From a set of 8 cadmium-doped crystals, a crystal with a change in volume per atom of 0.88 %, allowing a deviation of 0.10 %, is to be found. Each candidate is calculated individually in VASP 6.6.1 at the LDA level. For each candidate, the distance to the site's neighbours obtained in earlier calculations is shown below.

```
candidate,crystal structure,defect,mean distance to neighbours (Å)
AlN,wurtzite,"Cd-doped, cell of 36 atoms",2.15
Ga3InO6,R3,"Cd-doped, cell of 40 atoms",2.21
Al2SbAs,R3m,"Cd-doped, cell of 28 atoms",2.65
Al2In2Sb3As,R3m,"Cd-doped, cell of 32 atoms",2.70
Al4AsP3,Amm2,"Cd-doped, −1.2% biaxial strain in the (001) plane, cell of 32 atoms",2.51
ScAlO3,R3c,"Cd-doped, cell of 40 atoms",2.17
Al4CuPt,I422,"Cd-doped, cell of 24 atoms",3.00
In,I4/mmm,"Cd-doped, cell of 27 atoms",3.24
```

For cadmium-doped crystals, it is known from earlier results that a larger distance to the site's neighbours is mostly accompanied by a smaller change in volume per atom. This trend is used to select the next candidate. The calculation of Cd-doped Ga3InO6 is carried out first and gives 2.55 %. A larger distance to the site's neighbours is sought in the next candidate because the last result lies above the target. This leads to Cd-doped Al2SbAs, with 2.65 Å, which gives 0.65 %. Drawing a straight line through the last two points, the target should sit near a distance to the site's neighbours of 2.60 Å. Cd-doped Al4AsP3 is nearest among those left, with 2.51 Å, and comes out at 1.12 %. The search was ended at this stage. According to the guiding rule and the values computed so far, a distance to the site's neighbours between 2.51 Å and 2.65 Å would be required. None of the untried candidates has a distance to the site's neighbours in that range. The closest value, 0.65 %, was obtained for Cd-doped Al2SbAs.